# Locating the strain along [001] under uniaxial stress that yields a desired volume per atom for Li2MgZrO4 (I-4m2)

This section locates the strain along [001] under uniaxial stress at which the calculated volume per atom of Li2MgZrO4 (I-4m2) equals 9.94 Å³, within 0.01 Å³. All runs use PET-MAD-S 1.6 in UPET. No setting other than -0.8, 0, +0.8 and +1.6 % can be sampled.

We start at +1.6 % and obtain 10.05 Å³. 0 % is chosen next because the value is too high and stretching a crystal usually gives it more volume. This run gives 9.94 Å³. The search is complete after two runs, since this value matches the target within the tolerance.